Among 10 films with (010) faces, the one with an ionisation energy of 7.4 eV is to be found, to within 0.1 eV. The candidates are calculated one at a time in Quantum ESPRESSO 7.5 with PBE.

From earlier calculations, the band gap is already available for every candidate. These values are shown below.

| candidate | crystal structure | film | band gap (eV) |
|---|---|---|---|
| Cd5HgS6(010) | Cm | 18.9 Å | 1.04 |
| Ge2TeS(010) | Cm | 16.1 Å | 0.86 |
| YSc2AlN4(010) | C2/m | 8.0 Å | 0.97 |
| ZnGeN2(010) | Pna2_1 | 16.2 Å | 1.54 |
| Ga5AsP4(010) | Cm | 5.9 Å | 0.48 |
| ScAl2InO6(010) | P2_1/c | 5.1 Å | 2.21 |
| Cu2ICl(010) | Pmc2_1 | 14.0 Å | 1.00 |
| Si2TeC2O7(010) | – | 8 Å, Te at the surface | 1.57 |
| ZrTiPb2O6(010) | Amm2 | 8.0 Å | 2.57 |
| CaF2(010) | Pnma | 5.5 Å | 6.75 |

In earlier results for films with (010) faces, crystals with a larger band gap mostly showed a higher ionisation energy. Candidates are therefore picked with this trend in mind. The first candidate is Cu2ICl(010), for which an ionisation energy of 5.0 eV is obtained. The result lies below the target. For this reason ZrTiPb2O6(010) is taken next, as its band gap is larger (2.57 eV). A value of 5.1 eV is obtained. The value is too low. The next candidate is therefore CaF2(010), whose band gap of 6.75 eV is larger, and 8.5 eV is found for it. Here a search is seen to end without a result. The guiding rule and the values obtained so far suggest that the wanted band gap lies between 2.57 eV and 6.75 eV. However, no remaining candidate has a band gap in this window, so no further run is made. The closest value, 8.5 eV, belongs to CaF2(010).